Tuning the minimum direct gap of KNbO3 (R3m) by biaxial strain in the (0001) plane

This search looks for the biaxial strain in the (0001) plane that brings the minimum direct gap of KNbO3 (R3m) to 4.231 eV. A deviation of up to 0.020 eV is accepted. All runs use TASK in VASP 6.6.1. The atomic positions and cell shapes were taken from a prior r2SCAN relaxation. Only the settings -2, -1, 0, +1 and +2 % were available for the runs.

Run one is at -2 %, with a result of 3.885 eV. Since the first setting lies at one end of the range, a result that is too low leaves only one side open. The search moves to 0 %. This run gives 4.101 eV. By a linear estimate, the target lies at roughly +1.2 %. The run is made at +1 %, the nearest available setting. It returns 4.197 eV. The last step went the right way but not far enough. The next run is at +2 %, further on. It gives 4.292 eV. The settings +1 % and +2 % are neighbours, and their results bracket the target of 4.231 eV. Both results miss the tolerance. The closest result, 4.197 eV, comes from +1 %. Interpolating linearly between the two gives an estimate of about +1.4 %.